At which strain along [010] under uniaxial stress does the density of TaPO4 (Cmmm) come to 7.93 g/cm³, within 0.01 g/cm³? This is answered with calculations in the unnamed code, using PBEsol. Runs can be carried out at 0, +1, +2 and +3 % and at no other settings.

A first calculation at +1 % yields 8.03 g/cm³. The current value is too high. From physics, stretching a crystal usually lowers its density. The search therefore moves to +2 %. This run gives 7.97 g/cm³. A linear estimate from the last two runs puts the target near +2.7 %. The closest setting that can be used is +3 %. The run there gives 7.91 g/cm³. The search ends without a match. The target 7.93 g/cm³ falls between the results of the neighbouring settings +2 % and +3 %. Neither lies within the tolerance. The best of the two is +3 %, at 7.91 g/cm³. Interpolating linearly, the target would be reached near +2.7 %.